### A search among crystals that contain lithium for a given effective electron mass

Among 9 crystals that contain lithium, one with an effective electron mass of 0.528 mₑ, within 0.020 mₑ, is sought. Calculations with vdW-DF in SIESTA 5.4.2 are run one candidate at a time.

The band gap of every candidate is known from earlier calculations. We list them below.

| candidate | band gap (eV) |
|---|---|
| Li2TaNbO6 (R-3) | 2.6 |
| Li4GeS3O (Cmc2_1) | 1.6 |
| Li3Ag2F5 (Immm) | 1.5 |
| Li8Ge2SO7 (Pm) | 2.6 |
| Na2LiAg2F5 (Imm2) | 1.1 |
| Li4GeS4 (Cmcm) | 1.8 |
| NaLiI6O16 (P-4) | 2.3 |
| NaLi2Ag2F5 (Imm2) | 1.2 |
| LiTaO3 (R3c) | 3.8 |

Among crystals that contain lithium, a larger band gap mostly goes with a larger effective electron mass. This follows from earlier results and guides the search.

1. Li2TaNbO6 is the first candidate. It gives 0.637 mₑ.
2. Since the value is too high, we move to a smaller band gap. The candidate is NaLiI6O16 (2.3 eV), which gives 1.098 mₑ.
3. NaLiI6O16 does not follow the rule of thumb. Its result lies further from the target, which shows that the band gap is not all that counts. The search continues. Since the value is too high, we move to a smaller band gap. The candidate is Na2LiAg2F5 (1.1 eV), which gives 0.540 mₑ.

This crystal is the one we looked for. The search ends here.